**Pressure as a control parameter for the minimum optical phonon frequency of GaInN2 (R-3m)**

This section determines which pressure brings the minimum optical phonon frequency of GaInN2 (R-3m) to 135.7 cm⁻¹ within 1.0 cm⁻¹, using PBEsol in the unnamed plane-wave code. Calculations are available only at 0, 4, 8 and 16 GPa.

The search starts at 8 GPa, where the result is 141.9 cm⁻¹. Since the result is too high and its dependence on the setting is not yet known, a second run follows at 0 GPa. It yields 128.1 cm⁻¹. From a linear estimate through the last two points, the target lies at about 4.4 GPa. The next run therefore uses 4 GPa and gives 135.4 cm⁻¹. With this result inside the tolerance, the search is complete.